Calculations with LDA in VASP, one candidate at a time, should find which of 13 crystals that contain silicon has an effective electron mass of 0.681 mₑ within 0.020 mₑ. The table below lists the band gap of every candidate, taken from earlier calculations.

```
candidate   structure  band gap (eV)
Si3Ge9N16          P1          3.122
ScInSi2O7          C2          3.693
SiSeS            P3m1          0.489
TaAlSi2O8       I-4m2          3.886
Si9Ge3N16          P1          4.072
ZnCu2SiS4       I-42m          1.329
Al2Cd3SiO8         Cm          1.067
Ba2HfSi2O8       P4bm          4.280
YNbSiGeS8       I-4m2          0.558
Mg2SiGeN4        P2_1          3.649
Si5Ge2SnC4         R3          0.437
ZrSiGeO6           P2          4.471
SiGeSn2O8        Immm          1.697
```

The choice follows a trend from earlier results for crystals that contain silicon: those with a larger band gap mostly have a larger effective electron mass. The first candidate, YNbSiGeS8, gives 0.271 mₑ. The value falls short, so the search moves to a larger band gap. Si3Ge9N16, at 3.122 eV, returns 0.341 mₑ. Since the value is too low, we choose ZrSiGeO6, with a larger band gap of 4.471 eV. The calculation gives 0.673 mₑ. So the search ends here, with the crystal it looks for.